### Effective hole mass across crystals of space group Pnma: a search for a target value

Among 11 crystals of space group Pnma, we look for an effective hole mass of 0.284 mₑ within 0.070 mₑ, computing each candidate with PBEsol in VASP.

Before the search starts, we list the band gap of each candidate from earlier calculations.

```
candidate  band gap (eV)
LaYSe3             1.663
SrSi2              0.458
CaF2               7.668
Na2S               2.150
BaF2               7.013
Na2ZnBr4           3.750
MgZrO3             4.026
Li2S               3.751
LiMgAs             1.259
SrF2               7.147
MgHfO3             4.489
```

For crystals of space group Pnma, earlier results link a larger band gap with a larger effective hole mass in most cases. The next choice relies on this.

1. The first candidate is BaF2, and its effective hole mass comes out as 2.331 mₑ.
2. The result lies above the target. We move to a smaller band gap and choose SrSi2 (0.458 eV), which yields 0.303 mₑ.

The result lies within the tolerance. We take this crystal as the answer and end the search.